**The elastic constant C11 of crystals that contain indium: a search for a given value**

The question was which of 12 crystals that contain indium had an elastic constant C11 of 348.05 GPa, within 10.00 GPa. The elastic constant C11 was calculated for one candidate at a time with PET-OMAD-S in UPET. The table below lists the volume per atom of the candidates, as obtained in earlier calculations.

```
candidate   structure  volume per atom (Å³)
Ti3InN4         Pm-3m                 10.20
Al3In3PN5        P3m1                 14.03
Ga2In3AsP4        R3m                 23.81
LiInTe2         I-42d                 32.39
Ga4In3As7         R3m                 25.11
Ga3InB2P6       P-4m2                 17.62
SrMg2InGe        I4mm                 24.94
AlInSbN           R3m                 21.34
Sc2GaIn2N5       R-3m                 11.36
Ga2InP3          P3m1                 21.86
GaIn2As3        I-4m2                 26.35
InAu2Pd          P3m1                 17.55
```

Earlier results for crystals that contain indium showed that those with a larger volume per atom mostly had a lower elastic constant C11, and this guided the choice of candidates. For the first candidate, Al3In3PN5, the calculation gave an elastic constant C11 of 159.87 GPa. The value fell short of the target, and Ti3InN4, whose volume per atom of 10.20 Å³ was smaller, was calculated next. It gave 462.25 GPa. The last two results, joined by a straight line, pointed to a volume per atom of about 11.65 Å³. The nearest remaining candidate, Sc2GaIn2N5 with 11.36 Å³, gave 353.23 GPa. This crystal therefore matched the target of 348.05 GPa, and the search was complete after three runs.